For WS3 (ReO3 type), which biaxial strain in the (111) plane gives a mean nearest-neighbour distance of 2.3085 Å, within 0.0010 Å? I find out by running PET-OMAD-S calculations in UPET. You can choose among -2.4, -1.2, 0, +1.2 and +2.4 %, since these are the settings at which runs can be done.

The first calculation is at +2.4 %. It gives 2.3326 Å. The value so far is too high. Since stretching a crystal usually moves its atoms apart, I know which side to search on, and I try 0 % next. It gives 2.3202 Å.

The linear estimate from the last two runs is about -2.3 %. I use -2.4 %, the nearest available setting, which gives 2.3091 Å. That is within the tolerance, which ends the search.